## Required pressure for a target lattice parameter c in GeO2 (rutile)

For GeO2 (rutile), which pressure gives a lattice parameter c of 2.8893 Å within 0.0008 Å? Calculations with PBEsol in GPAW 26.7.0 answer this. The calculations cover 0, 2, 4 and 8 GPa. No other settings are available.

Start at 0 GPa. Result: 2.8933 Å. Current result: too high. From physics, pressure usually shortens the lattice parameters. So the search moves to 2 GPa. Result: 2.8895 Å. 2.8895 Å at 2 GPa is close enough to 2.8893 Å. The search ends after two runs.